At which biaxial strain in the (0001) plane does ZrTiS4 (P-3m1) reach a strain normal to the plane of 0.254 %, to within 0.080 %? This is settled by PBE+D3(BJ) calculations run in GPAW 26.7.0. Available settings for the runs: -2.4, -1.2, +1.2 and +2.4 %, and no others.

Starting point +1.2 % yields -0.365 %.
Because a crystal that is stretched in a plane usually gets thinner across it, a value that is too low means stepping toward -2.4 %. Result: 0.668 %.
From the last two runs, a linear estimate gives roughly -1.0 %. The closest setting that can be run is -1.2 %, and it yields 0.287 %.
That is within tolerance, so the search stops here.